The lattice parameter a of Al4C3 (R-3m) is calculated at several values of pressure with LDA in CP2K 2026.2, until it reaches 3.30 Å to within 0.01 Å. Results can only be obtained for 0, 2, 4 and 8 GPa.

At 2 GPa, the first calculation gives 3.28 Å. At this stage the result is too low. It is known that pressure usually shortens the lattice parameters, so the search moved to 0 GPa, which gave 3.30 Å. As this is within the tolerance around the target, the search ends.